# Locating a crystal with a specified Young's modulus among crystals of space group Pm-3m

This workflow searches 15 crystals of space group Pm-3m for a Young's modulus of 226.3 GPa, accepting results within 20.0 GPa. Each candidate is calculated in turn with r2SCAN in VASP. Earlier calculations give the following values of mean nearest-neighbour distance for the candidates.

```
candidate	mean nearest-neighbour distance (Å)
Pt4SeS3	2.5413
Ca3PbO	2.6276
Sc3PbC	2.4656
Ti3TaC4	2.1853
Ca3MgSe4	2.9223
K8SeS3	3.2279
Ca4SeS3	2.8821
Ca3GeN	2.5999
Ba3PbO	2.9925
Hf3VC4	2.2676
SrMg3O4	2.2840
Li4I3Br	2.9401
LaB6	1.8589
Sr3PbO	2.8045
Ba3SnO	2.9588
```

For crystals of space group Pm-3m, earlier calculations indicate that a lower Young's modulus mostly accompanies a larger mean nearest-neighbour distance. The candidates are ranked accordingly.

For the first candidate, Ti3TaC4, the result is 498.1 GPa.

Too high. The next choice is Ca4SeS3, whose mean nearest-neighbour distance of 2.8821 Å is larger, and it yields 100.0 GPa.

The last two results, joined by a straight line, indicate a mean nearest-neighbour distance of around 2.6610 Å. The closest candidate still available is Ca3PbO (2.6276 Å). Its result is 115.9 GPa.

The result lies below the target. We therefore move to a smaller mean nearest-neighbour distance and try SrMg3O4 (2.2840 Å), which gives 228.4 GPa.

The value is close enough to 226.3 GPa, so this is the crystal required.